### Searching crystals that contain tin for a target effective electron mass

The aim was to find, among 10 crystals that contain tin, a crystal whose effective electron mass equals 0.136 mₑ to within 0.030 mₑ. Each candidate was calculated in turn using PBEsol in VASP 6.6.1. Prior to these calculations, all structures were relaxed with PBE.

Values of minimum direct gap for each candidate, taken from earlier calculations, are listed below.

| candidate | structure | minimum direct gap (eV) |
|---|---|---|
| Ba3Ti2SnO9 | P4/mmm | 1.9 |
| Ti2Sn3O10 | P4_2/mnm | 1.6 |
| Ti2Sn3O10 | P-42_1m | 1.4 |
| Si2GeSnO8 | Cmmm | 2.1 |
| Si7SnC8 | Pm | 1.5 |
| Sr2ZrSnO6 | C2/m | 3.8 |
| Zn2GeSnN4 | Pc | 0.7 |
| Ba7CaSn8O24 | Pm-3m | 0.4 |
| Ge3Sn3N8 | Pm | 0.5 |
| Li2WSnO6 | R3 | 2.8 |

In previous work on crystals that contain tin, crystals with a larger minimum direct gap were found for the most part to have a larger effective electron mass. This observation informed the order in which candidates were examined.

The initial candidate was Ti2Sn3O10 (P-42_1m), whose effective electron mass came out at 0.367 mₑ. The result lies above the target. The next candidate, Ge3Sn3N8, has a smaller minimum direct gap (0.5 eV) and gave 0.135 mₑ. As the value lies within the tolerance, this is the crystal sought, found after two runs.